Calculations with PBEsol in Quantum ESPRESSO are used to locate the pressure at which KScRu2O6 (P4/mmm) has a mean nearest-neighbour distance of 2.043 Å, within 0.002 Å. Calculations are available only at 0, 3, 6 and 12 GPa.

The initial run is made at 0 GPa and gives 2.057 Å. It is known that pressure usually brings the atoms closer together. Given a result that is too high, the search continued with 3 GPa, which gave 2.047 Å. The result approached the target but did not reach it. A further step to 6 GPa gives 2.038 Å. No available setting meets the tolerance. The results for 3 GPa and 6 GPa, which are neighbours, bracket the target of 2.043 Å without reaching it. Of the two, 3 GPa comes closest at 2.047 Å. Linear interpolation places the target at about 4.3 GPa.